Finding the pressure that gives Cs2AgSbI6 (P4/mmm) the right lattice parameter a

Calculations with PBE in VASP are used to track down the pressure at which the lattice parameter a of Cs2AgSbI6 (P4/mmm) comes to 5.70 Å, allowing a margin of 0.02 Å. Runs are available at 0, 2, 4 and 6 GPa and at no other settings.

To begin with, a run at 0 GPa gives 6.05 Å. So far the result is too high. Physics offers a guide here: pressure usually shortens the lattice parameters. Following that hint, the next run uses 4 GPa and yields 5.80 Å.

On a linear estimate, the target lies at about 5.6 GPa. The nearest setting that can be used is 6 GPa, and it gives 5.71 Å. The result of 5.71 Å at 6 GPa lies within the tolerance, so the search stops here.